Target density among crystals that contain ruthenium

Calculations with SevenNet-0 in SevenNet 0.13.0 are made one candidate at a time to find which of 14 crystals that contain ruthenium has a density of 11.222 g/cm³, within 0.200 g/cm³.

The candidates and their known mean atomic mass are as follows.

```
candidate	mean atomic mass (u)
Ag3Ru7 (P-6m2)	103
AlCu2Ru (F-43m)	64
Ba2RuSnO6 (Fm-3m)	59
Al2CoRu (Heusler)	53
IrRu (R-3m)	147
Co6Ni5Ru3 (P3m1)	68
Al4NiIr2Ru (Cmmm)	82
Al4Co3Ru (P4/mmm)	48
Ru6Si2B (P-62m)	75
Ru3As (Pm-3n)	95
MnRuSn4 (I422)	105
RuWMoO9 (P4mm)	44
Ca2ZrRuO6 (P4/mmm)	37
YRuBi (half-Heusler)	133
```

As a guide, earlier data on crystals that contain ruthenium show that the density is mostly higher for those whose mean atomic mass is higher.

For Ru6Si2B, the first candidate, the density comes out as 9.920 g/cm³.

Since the value falls short of the target, a crystal with a higher mean atomic mass is chosen next. This is Ru3As, at 95 u, which gives 11.110 g/cm³.

The search ends here, since this crystal meets the target within the tolerance.